At which share of Ga replaced by Al does the lattice parameter a of GaInN2 (Pm) reach 5.860 Å, within 0.002 Å? Calculations with SevenNet-0 in SevenNet answer this. A run can be set up at 0, 25, 50, 75 and 100 %, but not at any other setting.

The search starts at 50 %. The result is 5.863 Å. The result is too high, but a single run does not show the direction. The next run, at 25 %, gives 5.894 Å. The last step took the value further from the target. The next run is at 75 %, on the other side, and gives 5.855 Å. The target of 5.860 Å lies between the results for 50 % and 75 %, which are neighbouring settings. Neither result is within the tolerance. The closer one is 50 %, with 5.863 Å. A straight line between the two results reaches the target at about 59 %.